SrTi2PbO6 (Fm-3m): volume per atom against strain along [111] under uniaxial stress

SrTi2PbO6 (Fm-3m): which strain along [111] under uniaxial stress gives a volume per atom of 12.28 Å³, to within 0.01 Å³? Calculations with PBE in VASP should answer this. We are restricted to -1.5, -0.75, 0, +0.75 and +1.5 %. Any other setting cannot be run.

The first calculation, at +0.75 %, comes out at 12.42 Å³. As the value is too high and stretching a crystal usually gives it more volume, the search moves to 0 %. This gives 12.38 Å³. From a linear estimate the target lies at about -1.88 %. The run at -1.5 %, as near as is available, gives 12.28 Å³. Inside the tolerance, so search finished. Total: three runs.

The runs, tabulated in the order they were performed:

| strain (%) | volume per atom (Å³) |
|---|---|
| 0.75 | 12.42 |
| 0 | 12.38 |
| -1.5 | 12.28 |